### A wanted band gap for BeSe (zinc blende) by adjusting the pressure

The aim is the pressure at which BeSe (zinc blende) has a band gap of 2.49 eV, to within 0.02 eV. Calculations use PBE in the unnamed code. The available settings are -2, -1, 0, 0.9, 2.1, 4.5, 9, 15, 22.5 and 30 GPa. No other setting can be run.

Starting at 2.1 GPa, the result is 2.62 eV. That lies above the target. To find the direction, a second run is made at 0 GPa, and it gives 2.67 eV. A linear estimate puts the target at roughly 7.56 GPa, so the next run is at 9 GPa, the closest setting. It gives 2.45 eV. The results at 2.1 GPa and 9 GPa bracket the target. A run at 4.5 GPa gives 2.56 eV. The search ends without a match. The target of 2.49 eV lies between the results for 4.5 GPa and 9 GPa, which are adjacent settings, yet both miss the tolerance. Of the two, 9 GPa comes closest with 2.45 eV. Linear interpolation puts the target near 7.36 GPa.